AlInO3 (P6_3/mmc): the pressure is sought at which the minimum direct gap equals 2.76 eV within 0.01 eV. Runs use PBE in FLEUR MaX-R8.1. Geometry relaxation was done separately, with PBEsol. The available settings are limited to 0, 1.5, 3 and 4.5 GPa.

At 0 GPa the result is 2.70 eV. The first run used the setting at one end of the range, and its value came out too low. That leaves only the settings on one side, so 1.5 GPa is tried next. It gives 2.76 eV. The result lies within tolerance. Total: two runs.